Among 10 crystals that contain boron, which one has a minimum direct gap of 1.72 eV to within 0.10 eV? We calculate the minimum direct gap with HSE06@PBE in GPAW, taking one candidate at a time. The crystal structures used here had been relaxed beforehand with rVV10.

As a guide, the following table lists the known mean atomic mass of each candidate.

| candidate | structure | mean atomic mass (u) |
|---|---|---|
| B6PN5 | R32 | 14 |
| BN | P-6m2 | 12 |
| AlGaB2As4 | Pmm2 | 52 |
| AlGaB2N4 | Pmm2 | 22 |
| AlBN2 | P-6m2 | 16 |
| AgBP2S6 | C2 | 37 |
| Al2B2AsN3 | Pmm2 | 24 |
| AlBN2 | Pmma | 16 |
| AlB3P4 | Amm2 | 23 |
| AlGa2B2N5 | Imm2 | 26 |

For crystals that contain boron, earlier results indicate that the minimum direct gap is mostly smaller where the mean atomic mass is higher. The choice of candidates follows this trend. The first candidate is AgBP2S6. Its minimum direct gap is 2.07 eV. The result lies above the target, and we therefore turn to a crystal with a higher mean atomic mass: AlGaB2As4, whose mean atomic mass is 52 u. It gives 1.78 eV. This value lies within the tolerance of the target, so this crystal is the one we were looking for.